**Finding the pressure that gave ZnSe (wurtzite) a set transverse speed of sound**

Aim of this series: the pressure giving ZnSe (wurtzite) a transverse speed of sound of 2.20 km/s within 0.01 km/s, found from runs with PBEsol in VASP. The runs were limited to 0, 1, 2, 3 and 4 GPa. No other settings were possible.

The series began at 0 GPa, with a result of 2.29 km/s. The result of the first run, made at an end of the range of settings, was too high. That left only the settings on one side. 2 GPa was tried next and gave 2.24 km/s. The last two results, joined by a straight line, put the target near 3.6 GPa. The next run was at 4 GPa, the closest available, and gave 2.20 km/s. That met the target within the tolerance. The search was closed after three runs.

All runs described above are listed below in the order they were made.

```
pressure (GPa)  transverse speed of sound (km/s)
0                                           2.29
2                                           2.24
4                                           2.20
```